## Screening crystals of space group I4/m that contain oxygen for a given volume per atom

This section searches 8 crystals of space group I4/m that contain oxygen for a crystal with a volume per atom of 15.8 Å³, allowing a deviation of 0.1 Å³. Calculations with r2SCAN in VASP are carried out for one candidate after another.

The table lists each candidate together with its mean atomic mass, which is already known.

| candidate | mean atomic mass (u) |
|---|---|
| Ba2ZrPbO6 | 66.91 |
| Ca2ZrSnO6 | 38.61 |
| La2ScAlO6 | 44.58 |
| Sr2HfNbO6 | 54.26 |
| Ba2WPbO6 | 76.17 |
| HfPbO3 | 86.74 |
| Sr2CuWO6 | 51.86 |
| Sr2TiSnO6 | 43.78 |

In earlier results for crystals of space group I4/m that contain oxygen, those with a higher mean atomic mass mostly had a larger volume per atom. The search relies on this trend when choosing candidates. The search begins with HfPbO3, and the calculation gives 16.8 Å³. This is too high, so the next candidate should have a lower mean atomic mass: Ba2ZrPbO6, with 66.91 u. It gives 15.3 Å³. Drawing a straight line through the two most recent results points to a mean atomic mass near 73.52 u. Among the crystals left, Ba2WPbO6, at 76.17 u, is nearest, and its result is 16.2 Å³. The search ended without a match. Judging from the results so far and the rule that guided the search, the sought crystal should have a mean atomic mass between 66.91 u and 76.17 u, but none of the untried candidates falls in that range. The closest result, 16.2 Å³, belonged to Ba2WPbO6.